### Matching a target maximum zone-centre phonon frequency without LO shift within crystals that contain arsenic

The task is to find, among 11 crystals that contain arsenic, one with a maximum zone-centre phonon frequency without LO shift of 156.9 cm⁻¹, to within 20.0 cm⁻¹. Each candidate needs its own PET-OMat-S calculation in UPET.

The following table shows, for each candidate, the mean nearest-neighbour distance that earlier calculations report.

\begin{tabular}{lrr}
\hline
candidate & structure & mean nearest-neighbour distance (Å) \\
\hline
ZnAlAsS & R3m & 2.38 \\
TaInAs & C2 & 2.70 \\
AlGa2Sb2As & Imm2 & 2.56 \\
Al2GaAs2N & P3m1 & 2.20 \\
BaCaAsI & Pmm2 & 3.00 \\
AlGa6Sb4As3 & R3m & 2.56 \\
Ca2AlCd2As & P-6 & 2.92 \\
Ga4In2As3N3 & P3m1 & 2.31 \\
VInAsN & P3m1 & 2.25 \\
BaCoNiAs2 & I-4m2 & 2.57 \\
NaLaAsI & P4/mmm & 3.09 \\
\hline
\end{tabular}

The choice follows a trend from earlier results for crystals that contain arsenic. Where the mean nearest-neighbour distance is larger, the maximum zone-centre phonon frequency without LO shift is mostly lower. Al2GaAs2N comes first, with a maximum zone-centre phonon frequency without LO shift of 661.8 cm⁻¹. The result lies above the target. You move to a larger mean nearest-neighbour distance and pick NaLaAsI (3.09 Å), which yields 168.2 cm⁻¹. That matches the target of 156.9 cm⁻¹, and the search ends after two runs.